Control of volume per atom in AlGa3AsP3 (Cm) by biaxial strain in the (001) plane

At what biaxial strain in the (001) plane does the volume per atom of AlGa3AsP3 (Cm) reach 22.48 Å³, within 0.03 Å³? Calculations with GFN1-xTB in tblite are used to answer this. The available settings are limited to 0, +0.8, +1.6 and +2.4 %.

The first run, at +2.4 %, gives 22.92 Å³. The value so far is too high. Since stretching a crystal usually gives it more volume, the next setting is +1.6 %, which gives 22.75 Å³. From a linear estimate through the last two points, the target lies at about +0.33 %. The run at the nearest available setting, 0 %, gives 22.41 Å³. Since the results at 0 % and +1.6 % bracket the target, a run at +0.8 % follows. It gives 22.58 Å³. Since 22.48 Å³ falls between the results for the neighbouring settings 0 % and +0.8 %, and neither result is within the tolerance, no setting is accepted. The closest is 0 %, with 22.41 Å³. A straight line through both results meets the target at about +0.33 %.

The following table collects every run described above, ordered as they were carried out.

| strain (%) | volume per atom (Å³) |
|---|---|
| 2.4 | 22.92 |
| 1.6 | 22.75 |
| 0 | 22.41 |
| 0.8 | 22.58 |